### Finding the strain along [001] under uniaxial stress that gives BaSrZrTiO6 (Pmm2) its wanted density

The aim is to find the strain along [001] under uniaxial stress at which BaSrZrTiO6 (Pmm2) attains a density of 5.498 g/cm³, to within 0.005 g/cm³. Calculations with PBE in ABINIT 10.8.3 provide the answer. Runs are available at -1.5, -0.75, 0, +0.75 and +1.5 % and at no other settings.

The search starts at +0.75 %, where the result is 5.461 g/cm³. The search now has a value that is too low. Because stretching a crystal usually lowers its density, it turns to 0 %, and this run produces 5.485 g/cm³. Drawing a straight line through the two latest results puts the target near -0.41 %. At -0.75 %, the closest setting on offer, the result is 5.509 g/cm³. No available setting meets the target. The target of 5.498 g/cm³ lies between the results for -0.75 % and 0 %, which are neighbours, and -0.75 % comes closest with 5.509 g/cm³. Linear interpolation between them places the target near -0.41 %.